The question addressed here is what biaxial strain in the (001) plane gives Fe2TeSe (P4mm) a density of 6.986 g/cm³, allowing a deviation of 0.010 g/cm³. It is answered by calculations with rev-vdW-DF2 in VASP 6.6.1. Results can be obtained at -3.6, -2.4, -1.2 and 0 %, but not at intermediate or further settings.

A first calculation at 0 % gives a value of 6.827 g/cm³. The result up to this point is too low. Given that stretching a crystal usually lowers its density, the setting -1.2 % is taken next, and it gives 6.912 g/cm³.

According to a straight line through the last two values, the target should be met at roughly -2.2 %. The run at -2.4 %, the nearest setting available, gives 6.991 g/cm³. The value 6.991 g/cm³ obtained at -2.4 % satisfies the target, so no further runs are required.